This entry records a search for the pressure that brings the density of InI (Cmcm) to 6.1 g/cm³, with a tolerance of 0.1 g/cm³. Each run uses PET-OMAD-S in UPET. Results can only be obtained for 0, 1, 2, 3 and 4 GPa.

Starting at 4 GPa, the result is 6.7 g/cm³. At this stage the result is too high. It is known that pressure raises the density, so the search moved to 2 GPa, which gave 6.3 g/cm³. The last two runs, joined by a straight line, reach the target at approximately 1.0 GPa. The next run is therefore at 1 GPa, which gives 6.1 g/cm³. This meets the target within the tolerance, so the search is complete after three runs.